Using rigid-ion Morse in LAMMPS 22 Jul 2025, we look for the biaxial strain in the (100) plane at which the density of ZrGe3O8 (C222) comes to 5.57 g/cm³, with a tolerance of 0.01 g/cm³. Only the settings -3, -2, -1 and 0 % are open to us for calculations.

At 0 %, our first run yields 5.38 g/cm³. The current value is too low, and stretching a crystal usually lowers its density. The next setting is therefore -1 %. It returns 5.44 g/cm³. A linear estimate from the last two points puts the target at about -3.2 %. The closest setting available is -3 %, and it yields 5.57 g/cm³. The search stops here, with three runs in total, because this value matches 5.57 g/cm³ closely enough.

The following table summarises each run of this search in the order it takes place.

```
strain (%)  density (g/cm³)
0                      5.38
-1                     5.44
-3                     5.57
```